# Lattice parameter a of crystals of space group P-31m: screening for a target value

A crystal with a lattice parameter a of 4.975 Å (tolerance 0.020 Å) is sought among 10 crystals of space group P-31m. Each candidate is calculated in turn, using PBE in Quantum ESPRESSO 7.5. Known mean atomic masses of the candidates:

```
candidate,mean atomic mass (u)
SrBi2O6,66.84
Ti2CrMo3N6,43.30
HgAs2O6,49.60
SrSb2O6,47.46
BaSb2O6,52.98
Ta6CN2,125.08
CdAs2O6,39.81
SrAs2O6,37.05
PbAs2O6,50.34
Ta2N,125.30
```

The selection was guided by earlier results for crystals of space group P-31m, according to which those with a higher mean atomic mass mostly have a larger lattice parameter a.

For CdAs2O6, taken first, the lattice parameter a is found to be 4.949 Å. Below target, hence a candidate with a higher mean atomic mass: Ti2CrMo3N6 (mean atomic mass 43.30 u) gives 4.916 Å. Ti2CrMo3N6 does not follow the rule of thumb: its result moved away from the target. Factors besides the mean atomic mass matter. Search continued. Since the result is too low, HgAs2O6 follows, its mean atomic mass being higher at 49.60 u. It gives 4.978 Å. With this result the search ends, since this crystal is the one being looked for.